Which strain along [010] under uniaxial stress gives SrZrO3 (Pnma) a uniaxial stress of −1.871 GPa, within 0.300 GPa? To find out, we ran rev-vdW-DF2 calculations in CP2K at several settings. The available settings for this search are -1.5, -0.75, +0.75 and +1.5 %, so the answer has to be taken from these alone.

We begin at −1.5 %, which yields −3.495 GPa. Because more stretching needs more tensile stress, a result that is too low tells us which side of the range to try next. We therefore choose −0.75 % and obtain −1.946 GPa. This lies within the tolerance, which completes the search.